This section looks for the pressure at which the lattice parameter a of InSe (P6_3/mmc) comes to 4.004 Å (to within 0.003 Å). The calculations use r2SCAN+D3(BJ) in VASP. The choice of settings is limited to 0, 0.5, 1 and 2 GPa, and no further values can be calculated.

We begin at 0 GPa, which gives 4.022 Å.

The value so far is too high. Since pressure usually shortens the lattice parameters, the next setting to try is 0.5 GPa, which gives 4.006 Å. The value lies inside the tolerance, so the search finishes with two runs.